The aim here is to find the strain along [0001] under uniaxial stress at which Ti7Nb2 (P-6m2) attains a density of 5.511 g/cm³, to within 0.005 g/cm³. The answer comes from calculations with PBE, run in VASP. Within this study, a crystal can be computed at -1.6, -0.8, 0, +0.8 and +1.6 % only.

An initial run is made at 0 %, and it gives 5.532 g/cm³.

It is well established that stretching a crystal usually lowers its density. As the current result was too high, the setting +0.8 % was the sensible next choice, and it returned 5.509 g/cm³.

That is close enough to the target of 5.511 g/cm³, so the search stops after two runs.